This memo tracks a search: for Al4SeC2S (I-4), what shear strain between [100] and [001] brings the minimum direct gap to 1.822 eV within 0.009 eV? Each run uses r2SCAN+rVV10 in VASP. Structural relaxation was done separately and earlier, with r2SCAN. The choice is restricted to the settings we can actually run, which are 0, +1.8, +3.6 and +5.4 %.

First up is +1.8 %, giving 1.796 eV. Too low so far. One run is not enough to know which way to go, so a second one at 0 % follows, giving 1.827 eV. Good enough: it is inside the tolerance band around 1.822 eV, so no further runs are needed.